To find which of 13 films that contain scandium reached an electron affinity of 4.23 eV, within 0.09 eV, candidates were calculated singly with r2SCAN+rVV10 in the unnamed code.

The table below shows the band gap for every candidate, taken from earlier calculations.

\begin{tabular}{lrrr}
\hline
candidate & crystal structure & film & band gap (eV) \\
\hline
ScInN2(11-20) & – & 7 Å, Sc at the surface & 1.65 \\
ScAlN2(010) & Pna2\_1 & 10.3 Å & 2.95 \\
Y2ScGaN4(11-20) & R3m & 8.2 Å & 0.98 \\
ScInO3(0001) & R-3 & 18.9 Å & 3.53 \\
ScAl2InO6(010) & P2\_1/c & 7.7 Å & 2.20 \\
YSc2In2N5(010) & Imm2 & 6.9 Å & 1.21 \\
YScInN3(110) & I4mm & 4.7 Å & 0.93 \\
Sc2GeTe3Se(010) & Imm2 & 14.5 Å & 0.44 \\
ScIn2Cu3O6(010) & C2/m & 4.9 Å & 0.89 \\
Sc2Tl5Bi3Te10(11-20) & – & 11 Å, Sc at the surface & 0.70 \\
YScIn2N4(11-20) & – & 7 Å, Y at the surface & 1.46 \\
ScN(110) & zinc blende & 6.8 Å & 1.82 \\
Ba3Sc2O6(101) & I4/mmm & 12.1 Å & 2.83 \\
\hline
\end{tabular}

Among films that contain scandium, a larger band gap had mostly gone together with a smaller electron affinity in earlier results. The search made use of this.

The calculation for ScAlN2(010), the first candidate, gave 1.82 eV.

That was too low, so the next candidate had a smaller band gap: Sc2Tl5Bi3Te10(11-20), with 0.70 eV. It gave 4.07 eV.

According to a linear estimate, the target corresponded to a band gap of about 0.54 eV. The best match left was Sc2GeTe3Se(010), at 0.44 eV, giving 4.19 eV.

This crystal met the target, and the search ended there.